Locating a wanted Young's modulus among crystals that contain oxygen

The aim is to identify, among 9 crystals that contain oxygen, one with a Young's modulus of 180.07 GPa within 8.00 GPa, and to this end the candidates are calculated one at a time with PBEsol in the unnamed code. Previous calculations supply the volume per atom of all candidates considered here, which are listed in the following table.

```
candidate	volume per atom (Å³)
La2ReO5 (P4/n)	14.332
SiGeSn2O8 (P-1)	10.276
Sr2LaRuO6 (R-3)	14.506
ScInSi2O7 (C2)	11.754
SiGeN2O (P2_1)	12.890
ZnCdO2 (R3m)	13.781
Zr3NbO8 (Pmmm)	10.643
Lu2O3 (R-3c)	13.422
In4Te5O (Cm)	33.793
```

Previous results for crystals that contain oxygen suggest an opposing trend: where the volume per atom is larger, the Young's modulus is mostly lower, and the search draws on this. For the first candidate, ZnCdO2, the result is 66.97 GPa. The result is too low, so a candidate with a smaller volume per atom is needed, and SiGeSn2O8, at 10.276 Å³, gives 298.43 GPa. A linear estimate based on the last two results suggests a volume per atom of about 12.068 Å³. Of the remaining crystals, ScInSi2O7 (11.754 Å³) lies nearest to this, and its result is 176.78 GPa. With this result, the crystal in question is identified as the one that was sought, after three runs in total.